# Which of the crystals that contain lithium has the band gap we need

Here is the search for a band gap of 4.3 eV, within 0.1 eV, among 9 crystals that contain lithium. The band gap was calculated for one candidate at a time, with PBEsol in the unnamed plane-wave code.

The table below gives the mean nearest-neighbour distance for each candidate, taken from earlier calculations.

```
candidate          mean nearest-neighbour distance (Å)
Li13Ge5 (P-3m1)                                  2.582
Li3PS4 (I-42m)                                   2.194
Li3Y (Fm-3m)                                     3.090
LiCuHBr (P3m1)                                   2.028
Li4Cd2SiGeO8 (Pm)                                1.824
Li2S (Pn-3m)                                     2.250
Li2Mg4CoAu (R-3m)                                2.700
LiMg4B3N6 (Im-3m)                                1.666
Li2HIO (Pnma)                                    1.679
```

For crystals that contain lithium, previous results suggest that where the mean nearest-neighbour distance is larger, the band gap is mostly smaller. I let that guide the search. For Li13Ge5, the first candidate, the band gap came out as 0.0 eV. With the result too low, I turned to Li2HIO, which has a smaller mean nearest-neighbour distance (1.679 Å), and obtained 4.3 eV. So this is the crystal in question, and the search ended after two runs.